Adjusting strain along [010] under uniaxial stress to reach a target mean nearest-neighbour distance for WP2 (Cmc2_1)

At which strain along [010] under uniaxial stress does the mean nearest-neighbour distance of WP2 (Cmc2_1) equal 2.2812 Å, within 0.0010 Å? PBE calculations in VASP 6.6.1 are used to answer this. Runs are available at -2, -1, 0, +1 and +2 % and at no intermediate or further settings.

The first run, at 0 %, gives 2.2777 Å.

Because stretching a crystal usually moves its atoms apart, a value that is too low indicates which side to search. The next setting was +1 %, and the result was 2.2835 Å.

No available setting meets the target. The neighbouring settings 0 % and +1 % give results on either side of 2.2812 Å, both outside the tolerance. +1 % comes closest with 2.2835 Å, and linear interpolation places the target at about +0.6 %.